Searching crystals of three elements for a target density

Which of 10 crystals of three elements has a density of 4.3 g/cm³, within 0.2 g/cm³? We calculated the density for one candidate at a time with SevenNet-l3i5 in SevenNet 0.13.0. The candidates with their known mean atomic mass:

```
candidate     structure  mean atomic mass (u)
RbCuSe     half-Heusler                    76
ZrSiS4             Cmmm                    41
TiGeO4           Pmn2_1                    31
CrW2N3            P-6m2                    77
Ba4Ta2O9         P6_3/m                    70
LuTeF              R-3m                   107
AlGa2P3           I-4m2                    43
Al5GaAs6           P3m1                    55
Cu2NF             P-4m2                    40
BaClF            P4/nmm                    64
```

Earlier results for crystals of three elements suggest that the density is mostly higher where the mean atomic mass is higher, and the search uses this as a guide.

1. Starting with ZrSiS4, we obtain 3.3 g/cm³.
2. Too low. A higher mean atomic mass should help, so AlGa2P3 (43 u) comes next, giving 3.5 g/cm³.
3. Below the target, hence a higher mean atomic mass: Al5GaAs6, with 55 u, gives 3.8 g/cm³.
4. A straight line through the last two results puts the target at a mean atomic mass of about 75 u. Of those left, RbCuSe comes nearest (76 u), and it gives 4.4 g/cm³.

This meets the target of 4.3 g/cm³, so it is the crystal in question.